### Which of the crystals that contain sulfur comes closest to a target minimum direct gap

Here the task is to pick, out of 10 crystals that contain sulfur, one whose minimum direct gap is 1.87 eV, within 0.09 eV. Each candidate is run separately with MGGAC in VASP 6.6.1. Structures came from an earlier relaxation with r2SCAN+D3(BJ). Each candidate's mean atomic mass is already available and listed here.

| candidate | mean atomic mass (u) |
|---|---|
| SO2 (Aea2) | 21.4 |
| CS2 (rutile) | 25.4 |
| SiSeS (P2/m) | 46.4 |
| GeSeS (P2/m) | 61.2 |
| AlPS4 (I222) | 31.0 |
| InPS4 (I222) | 45.7 |
| ZrSeS (P2/m) | 67.4 |
| BPS4 (I222) | 28.3 |
| PS2 (C2/m) | 31.7 |
| AsS2 (C2/m) | 46.3 |

To pick the next candidate, it helps that earlier results for crystals that contain sulfur show the minimum direct gap mostly falling as the mean atomic mass rises: a higher mean atomic mass tends to mean a smaller minimum direct gap.

1. For GeSeS, the first candidate, the calculation gives 0.92 eV.
2. The value falls short, so the choice falls on InPS4, which has a lower mean atomic mass of 45.7 u. It gives 3.04 eV.
3. The last two results, joined by a straight line, reach the target at a mean atomic mass of about 54.3 u. So next is SiSeS, with 46.4 u, giving 1.69 eV.
4. To bring the value up, AsS2 is next, as its mean atomic mass is lower (46.3 u). The result is 2.02 eV.

Unfortunately the search came up empty. What I have so far, combined with the rule used to pick candidates, says the wanted mean atomic mass lies between 46.3 u and 46.4 u. None of the untried candidates falls in that range. Closest was AsS2, at 2.02 eV.